Calculations with RPBE in GPAW 26.7.0 were made one candidate at a time to find which of 11 single layers had an in-plane Young's modulus of 83 N/m, with a tolerance of 4 N/m. Previous calculations supplied the mean nearest-neighbour distance of all candidates, which are set out in the following table.

```
candidate  mean nearest-neighbour distance (Å)
HfTeS                                     2.69
ZrSe2                                     2.72
BN                                        1.46
BSb                                       2.16
BAs                                       1.97
Ga3P2N                                    2.04
Al3P2N                                    1.98
SnTeS                                     2.77
BP                                        1.87
SnSe2                                     2.76
B3P2N                                     1.61
```

Among single layers, a larger mean nearest-neighbour distance had mostly gone with a lower in-plane Young's modulus in earlier results. The choice of candidates followed this trend. Starting with BN, the calculation gave 271 N/m. Too high a value led to SnSe2, whose mean nearest-neighbour distance of 2.76 Å was larger. The calculation gave 53 N/m. A straight line through the last two results put the target at a mean nearest-neighbour distance of about 2.58 Å. Of the candidates left, HfTeS came nearest, at 2.69 Å, and it gave 55 N/m. This was too low, so a crystal with a smaller mean nearest-neighbour distance was taken next: BSb, whose mean nearest-neighbour distance was 2.16 Å. It gave 86 N/m. This result met the target of 83 N/m within the tolerance, so the crystal sought had been identified after four runs.